Using VASP with PBE, we search for the strain along [100] under uniaxial stress at which the mean nearest-neighbour distance of ZrHf2TiO8 (Pmm2) equals 2.031 Å within 0.001 Å. Calculations can only be run at the following settings: -1.5, 0, +1.5 and +3 %.

Starting at 0 %, we obtain 2.028 Å.

At this stage the value is too low. We know that stretching a crystal usually moves its atoms apart, so we move to +3 % and obtain 2.034 Å.

From a straight line through the two most recent points, the target lies near +1.5 %. At +1.5 %, the nearest available setting, the result is 2.031 Å.

As this falls within the tolerance, we stop the search, having made three runs in total.